**Matching a required band gap within a set of crystals that contain tellurium**

Calculations with PBE0@PBE in GPAW 26.7.0 are used to find, among 16 crystals that contain tellurium, one whose band gap equals 2.957 eV within 0.100 eV. One candidate is calculated at a time. Prior to these calculations, all structures had been relaxed using PBEsol.

The candidates and their known mean atomic mass are as follows.

| candidate | mean atomic mass (u) |
|---|---|
| GaInHgTe4 (Aem2) | 127.9 |
| Mg3Cd3TeS5 (P3m1) | 58.2 |
| CaMgTe2 (P3m1) | 79.9 |
| ZrHfTeO3 (Pmm2) | 74.2 |
| LiGaTe2 (P-4m2) | 83.0 |
| MgZnCd2Te2Se2 (P1) | 91.0 |
| MgHg3Te4 (I-42m) | 142.1 |
| GaTlTeSe (P4/mbm) | 120.2 |
| MgCdTe2 (I-42d) | 98.0 |
| Li2Te (antifluorite) | 47.2 |
| TeO2 (P4_12_12) | 53.2 |
| ZrTeO4 (Cmmm) | 47.1 |
| K2Te (antifluorite) | 68.6 |
| Li4TeO5 (P-1) | 23.5 |
| MgZn5Te6 (P3m1) | 93.1 |
| Zn4Te3Se (P-43m) | 90.4 |

The choice of candidate is guided by earlier results for crystals that contain tellurium: where the mean atomic mass is higher, the band gap is mostly smaller. The first calculation, for GaTlTeSe, yields 1.432 eV. Too low, so the search moves to a lower mean atomic mass. CaMgTe2, with 79.9 u, gives 3.785 eV. A linear estimate from the last two results places the target near a mean atomic mass of 94.1 u. The closest remaining candidate is MgZn5Te6, at 93.1 u, which yields 2.921 eV. The result is close enough to 2.957 eV, so this is the crystal that was looked for. The search took three runs.